### Adjusting the thickness of a film with (110) faces to set the minimum direct gap of ZnSe (zinc blende)

Using GPAW with HSE06@PBE, we search for the thickness of a film with (110) faces at which the minimum direct gap of ZnSe (zinc blende) comes to 2.44 eV within 0.02 eV. The crystal structures had been relaxed beforehand with PBE. We can run calculations at 6.1, 10.1, 14.2 and 18.3 Å, and at no other settings.

We start at 14.2 Å, which gives 2.53 eV. The result lies above the target. To learn which way to go, we add a run at 10.1 Å, which gives 2.67 eV. The last step went the wrong way, so the next run is at 18.3 Å, on the other side. It gives 2.44 eV. This meets the tolerance, and the search ends here, having taken three runs in total.